Finding a crystal with a set effective electron mass among crystals that contain gallium

Among 8 crystals that contain gallium, we looked for an effective electron mass of 0.066 mₑ to within 0.004 mₑ, calculating one candidate at a time with r2SCAN in VASP. The table below lists the band gap of each candidate, taken from earlier calculations.

```
candidate,band gap (eV)
AlGa3Sb3P (R3m),0.337
Al2GaSb3 (Imm2),1.052
Al2GaIn2Sb5 (Cm),0.738
Mg3AlGaO6 (R3m),3.773
Al5Ga3In4As6P6 (P1),1.086
AlGaIn4P6 (Cm),1.433
GaCd2AuS4 (I-42m),0.770
Al2GaAg3Se6 (C2),0.931
```

Among crystals that contain gallium, a larger band gap had mostly gone with a larger effective electron mass in earlier results, and we chose candidates accordingly. First calculated was Al2GaSb3, with an effective electron mass of 0.167 mₑ. The value was above the target. We moved to a smaller band gap and took Al2GaIn2Sb5 (0.738 eV), which gave 0.052 mₑ. The last two results, on a straight line, pointed to a band gap of about 0.776 eV. Among those left, GaCd2AuS4 (0.770 eV) was nearest. Its result was 0.120 mₑ. The search was closed after three runs without finding a suitable crystal. To reach 0.066 mₑ, the band gap would have had to lie between 0.738 eV and 0.770 eV, going by the rule and the results obtained. The untried candidates all fell outside this range. The closest value recorded was 0.052 mₑ, for Al2GaIn2Sb5.